## The share of Ba replaced by Ca needed for a set mean nearest-neighbour distance of Ba3BiN (Pm-3m)

Search over share of Ba replaced by Ca for Ba3BiN (Pm-3m), target mean nearest-neighbour distance 2.766 Å within 0.020 Å, using PBE+D4 in CP2K. Only 0, 33.3, 66.7 and 100 % are available as settings.

Beginning at 100 %: 2.652 Å. Value too low at the extreme setting of the first run. That leaves settings on one side only. Next: 33.3 %, giving 2.865 Å.

A straight line through the last two runs reaches the target near 64 %. The nearest available setting is 66.7 %, which gives 2.766 Å. That meets the target of 2.766 Å within tolerance after three runs. Search complete.